At which strain along [001] under uniaxial stress does the volume per atom of NbVWSi6 (P2) come to 13.74 Å³, within a tolerance of 0.01 Å³? This is established through calculations with SevenNet-l3i5 using SevenNet 0.13.0. Results can be obtained at -2.4, -1.6, -0.8 and 0 %, and at no other settings.

At −2.4 %, the first run produces a value of 13.66 Å³.

The result so far is too low. The relation that stretching a crystal usually gives it more volume determines the side on which the search continues, and the calculation at −1.6 % yields 13.70 Å³.

Drawing a straight line through the two most recent runs gives an estimate of about −0.80 %. Of the available settings, −0.8 % lies nearest, and the run there gives 13.74 Å³.

This agrees with the target within the tolerance, so no further calculation is required.